## Finding a crystal with the wanted density of states near the Fermi level among films with (010) faces that contain tungsten

Which of 15 films with (010) faces that contain tungsten has a density of states near the Fermi level of 0.80 states/eV per atom, within 0.03 states/eV per atom? We calculate the density of states near the Fermi level one candidate at a time with PBE in Quantum ESPRESSO 7.5.

Earlier calculations give the mean nearest-neighbour distance of each candidate, listed below.

```
candidate       crystal structure                     film  mean nearest-neighbour distance (Å)
WP2(010)                   Cmc2_1                   22.4 Å                               2.2862
Ta2ReW2Mo(010)                  –  14 Å, Re at the surface                               2.7046
TaW2(010)                    Fmmm                    6.9 Å                               2.7460
Ca2WN2(010)                  C2/m                   10.3 Å                               2.1206
Fe3Co5W2(010)                   –   10 Å, W at the surface                               2.4498
W2Si3Ge(010)                 Amm2                    9.2 Å                               2.5411
NbW(010)                     Cmmm                   13.7 Å                               2.7572
ZrTiW2C4(010)                C2/m                    7.8 Å                               2.0987
Ta2RuW2Mo(010)                  –  14 Å, Ru at the surface                               2.6807
NbW2Mo(010)                  Imm2                    9.1 Å                               2.7103
W3SiGe5(010)                 Fmm2                   21.2 Å                               2.6217
Nb2WMo(010)                  Cmm2                    6.9 Å                               2.7429
NbWSi4(010)                  Cmmm                   12.1 Å                               2.5722
W2MoSi5Ge(010)                 Cm                    6.9 Å                               2.5511
WMoSi2Ge2(010)               Cmmm                   12.1 Å                               2.5915
```

Earlier results for films with (010) faces that contain tungsten show that those with a larger mean nearest-neighbour distance mostly have a higher density of states near the Fermi level, which helps choose where to look next.

The first candidate is WP2(010), and its density of states near the Fermi level comes out as 0.29 states/eV per atom.

Too low a value calls for a larger mean nearest-neighbour distance. The candidate Ta2ReW2Mo(010), with 2.7046 Å, is calculated next and gives 0.59 states/eV per atom.

Below the target. NbW(010) has a larger mean nearest-neighbour distance, 2.7572 Å, and gives 0.81 states/eV per atom.

This is the crystal we were looking for, so the search stops here.